Here we search for the pressure that gives Al2GaInN4 (P-6m2) a change in volume per atom of -1.58 %, within 0.20 %. Each run is a calculation with PBEsol in VASP. The available settings are 2, 4, 6 and 8 GPa, and runs can only be done at these values.

Our first run is at 8 GPa. It gives -4.16 %. Here is what we know so far: the first run used the end of the range, and its value is too low. The remaining settings all lie on one side of it. Trying 6 GPa next, we get -3.21 %. A linear estimate based on the last two runs points to about 2.6 GPa. At 2 GPa, the nearest available setting, the result is -1.14 %. The target lies between the results at 2 GPa and 6 GPa, so the next run is at 4 GPa, which lies between them. It gives -2.21 %. The settings 2 GPa and 4 GPa are neighbours, and the target of -1.58 % lies between their results, but neither result is within the tolerance. The closest is 2 GPa, with -1.14 %. A straight line between the two results reaches the target at about 2.8 GPa.